**Exercise: setting the mean nearest-neighbour distance of CoCu (NiAs type) by changing the biaxial strain in the (0001) plane**

The goal is to find the biaxial strain in the (0001) plane that brings the mean nearest-neighbour distance of CoCu (NiAs type) to 2.5099 Å, with a tolerance of 0.0020 Å. Each run is a MACE-MPA-0 calculation in MACE 0.3.16. The settings you can choose from are 0, +0.5, +1 and +1.5 %, and nothing in between can be run.

Starting at 0 %, we obtain 2.4981 Å.

At this point the result is too low, and stretching a crystal usually moves its atoms apart. The search therefore continues with +0.5 %, which yields 2.5105 Å.

This is within the tolerance, so the search ends here.

For exactly 2.5099 Å, interpolating between the runs gives a setting of about +0.476 %.